## Screening of crystals that contain zinc for a target volume per atom

One of 12 crystals that contain zinc is to be identified whose volume per atom comes to 21.135 Å³, within 0.500 Å³. The candidates are calculated in turn with WC in SIESTA 5.4.2.

The mean atomic mass of each candidate is already known and is listed in the following table.

| candidate | mean atomic mass (u) |
|---|---|
| NaZnH3 (cubic perovskite) | 18.3 |
| Zn5Ga (P-6m2) | 66.1 |
| ZnCd3Se2S2 (Pm) | 78.1 |
| ZnBeTeSe (P3m1) | 70.2 |
| ZnPtF6 (R-3) | 46.8 |
| ZnCd2HgS4 (P1) | 77.4 |
| Mg3Zn3Cd2O8 (Cm) | 38.9 |
| Zn2Pb (antifluorite) | 112.7 |
| LiZnP (half-Heusler) | 34.4 |
| ZnSe2 (Pa-3) | 74.4 |
| MgZnO2 (P-4m2) | 30.4 |
| Zn3BiP (Pmm2) | 87.2 |

In earlier results for crystals that contain zinc, the mean atomic mass and the volume per atom mostly rise together, a higher mean atomic mass corresponding to a larger volume per atom. This trend directs the search.

The search begins with Zn2Pb. Its volume per atom is 23.257 Å³.

The result exceeds the target. The next candidate is therefore Zn3BiP, whose mean atomic mass is lower at 87.2 u. Its result is 21.733 Å³.

A linear estimate from the last two results puts the target near a mean atomic mass of 77.2 u. The closest remaining candidate is ZnCd2HgS4, with 77.4 u, which yields 23.175 Å³.

The result for ZnCd2HgS4 moved away from the target, contrary to the rule of thumb, so the mean atomic mass alone does not determine the outcome. The search continues. Being above the target, the result points to a crystal with a lower mean atomic mass. For Zn5Ga, with 66.1 u, the calculation gives 14.260 Å³.

Joining the two most recent results by a straight line indicates a mean atomic mass of about 74.8 u. Among those left, ZnSe2 (74.4 u) lies nearest and gives 20.796 Å³.

With this result the search among the crystals is complete, after five runs.